## Progress report: biaxial strain in its plane and the band gap of Bi2TeSe2 (single layer)

For Bi2TeSe2 (single layer), I want to know at which biaxial strain in its plane the band gap equals 1.079 eV to within 0.010 eV. I run GPAW 26.7.0 with PBE at a series of settings to find out. For this question I am limited to the settings -2, -1, 0, +1 and +2 %, and I cannot place runs between them.

My first calculation was at -2 %. The result is 1.226 eV. Since the first value, taken at one end of the available settings, was too high, the remaining candidates all lie on a single side. Next comes -1 %, and it gives 1.149 eV. On a linear estimate through the last two runs, the target lies at about -0.1 %. I used 0 %, the nearest available, and obtained 1.079 eV. This result lies within the tolerance, and I ended the search at this point.